The question here is which of 13 films that contain niobium has a work function of 4.475 eV, within 0.050 eV. The work function is calculated with PBEsol in the unnamed plane-wave code, one candidate at a time. We already have the mean nearest-neighbour distance of each candidate from earlier calculations. I have listed them here:

\begin{tabular}{lrrr}
\hline
candidate & crystal structure & film & mean nearest-neighbour distance (Å) \\
\hline
Nb2AlC(10-10) & P6\_3/mmc & 5.4 Å & 2.28 \\
LiNb2O5(010) & Pmmn & 12.1 Å & 1.90 \\
Ta2NbSi2Ge4(001) & C222 & 13.4 Å & 2.61 \\
NbO(110) & Pm-3m & 13.8 Å & 2.07 \\
TaNbC(11-20) & P3m1 & 4.7 Å & 2.09 \\
YNbN2(11-20) & P6\_3/mmc & 7.9 Å & 2.14 \\
TaNbAl6(010) & C2/m & 5.7 Å & 2.69 \\
Nb8Au(100) & I4/mmm & 14.5 Å & 2.76 \\
Nb2Mo3(100) & C2/m & 13.0 Å & 2.62 \\
TaNbC2(10-10) & P-3m1 & 13.5 Å & 2.21 \\
MgNbPt2(110) & P4/mmm & 8.1 Å & 2.75 \\
NbPSe(100) & Immm & 3.4 Å & 2.41 \\
TiNbB2(010) & Amm2 & 8.2 Å & 2.04 \\
\hline
\end{tabular}

Earlier results for films that contain niobium show that those with a larger mean nearest-neighbour distance mostly have a larger work function, so I used that to guide the choice.

The first calculation, for NbPSe(100), gave 4.349 eV. The value is too low, so the next choice was Ta2NbSi2Ge4(001), whose mean nearest-neighbour distance is larger at 2.61 Å. It came out at 4.380 eV. The result lies below the target. The next candidate was TaNbAl6(010), with a larger mean nearest-neighbour distance of 2.69 Å, and it gave 4.445 eV. Since that is close enough to 4.475 eV, this crystal is the one the search was meant to find, and the search ends after three runs.